This memo sets out a search for the pressure giving Al10WMo (P312) a mean nearest-neighbour distance of 2.68 Å within 0.01 Å, using RPBE+SOC calculations in the unnamed code. Only the settings 0, 4, 8 and 16 GPa are available for calculation.

At 0 GPa the result is 2.77 Å. The result stands too high, and pressure usually brings the atoms closer together. On that basis 8 GPa is chosen next and gives 2.72 Å. A straight line through the last two runs reaches the target at about 14.4 GPa. The nearest available setting is 16 GPa, which gives 2.68 Å. This meets the target of 2.68 Å within tolerance. The search is complete after three runs.